The target is a mean nearest-neighbour distance of 1.930 Å for K3NaCr2O8 (P-3m1), within 0.001 Å. The corresponding strain along [0001] under uniaxial stress is located by a sequence of PBEsol calculations in VASP. Within the present scheme, calculations are possible exclusively at 0, +1, +2 and +3 %.

The search begins at 0 %, where the value is 1.915 Å. The current value is too low. It is known that stretching a crystal usually moves its atoms apart. The search therefore moves to +2 %, which yields 1.925 Å. Linear estimation from the last two results places the target near +3.0 %. The closest setting available is +3 %, where the value is 1.930 Å. With this result inside the tolerance, the search ends.

The following table collects all runs described above, in chronological order.

```
strain (%)  mean nearest-neighbour distance (Å)
0                                         1.915
2                                         1.925
3                                         1.930
```